**CdS (wurtzite): finding the uniaxial strain along z that gives a chosen pressure**

At which uniaxial strain along z does the pressure of CdS (wurtzite) come to 0.7 GPa, within 0.1 GPa? I answered this with PBE calculations in the unnamed plane-wave code. The settings are limited to -3, -2.4, -1.8, -1.2 and −0.6 %, so any run has to use one of them.

I began with a run at −2.4 % and got 1.4 GPa. The current value is too high. Stretching a crystal lowers the pressure in it, so I chose −1.2 % as the next setting. It gave 0.7 GPa. Since this lies within the tolerance, no further runs were needed. The search took two runs in total.